GaInN2 (Pmc2_1): setting the lattice parameter c by share of N replaced by As

The question is which share of N replaced by As brings the lattice parameter c of GaInN2 (Pmc2_1) to 5.91 Å, within 0.02 Å. Calculations with PBEsol in the unnamed plane-wave code answer it. The set of possible settings is limited to 0, 25, 50, 75 and 100 %.

The search starts at 0 %. The result is 5.45 Å.
The first setting lay at the edge of the range. The resulting value was too low. The search could only continue in one direction. It continued with 25 %. The value there is 5.92 Å.
This matches the target within the tolerance. The search ends here.
By interpolation, the setting for exactly 5.91 Å is about 24.5 %.